The question was at which share of P replaced by As the maximum zone-centre vibration frequency of AlP (zinc blende) comes to 424 cm⁻¹, within 3 cm⁻¹. We answered it with PBEsol calculations in VASP. Only the settings 0, 25, 50, 75 and 100 % can be computed.

We started at 100 % and obtained 383 cm⁻¹. At the end of the range, the first run fell short of the target. This leaves only settings on one side as candidates. We therefore turn to 50 %. It gives 413 cm⁻¹. A linear estimate from the last two runs places the target near 32 %. We used the nearest available setting, 25 %, and obtained 423 cm⁻¹. This meets the tolerance. In total, the search required three runs.